For In2SiGeO7 (Cm), the aim is to find the biaxial strain in the (001) plane at which the band gap comes to 4.201 eV, within 0.004 eV, using HSE06@PBE calculations in GPAW. Before these calculations, all structures were relaxed with PBEsol. Only the settings -3, -2, -1 and 0 % were available for the runs.

The first run, at 0 %, gives 4.163 eV. Because the opening run already used the outermost setting and came out too low, the search could move in one direction only. The next run used -1 %, with the result 4.202 eV. Since this result is close enough to the target of 4.201 eV, the search ends.